Which share of P replaced by As brings the longitudinal speed of sound of In4SbP3 (P-43m) to 4.30 km/s, within 0.02 km/s, was established by successive PBEsol calculations with VASP 6.6.1. Calculations are available only at 0, 33.3, 66.7 and 100 %, so the search is confined to these settings.

Starting at 100 %, the calculation gives 3.84 km/s. With the first run placed at one end of the range of settings and its result too low, the remaining candidates all lay on one side, and the following run, at 66.7 %, gave 4.00 km/s.

Drawing a straight line through the last two points suggests a setting of about 4 %. The calculation at 0 %, the nearest possible value, gives 4.31 km/s. This is close enough to the target of 4.30 km/s, and the search ended after three runs.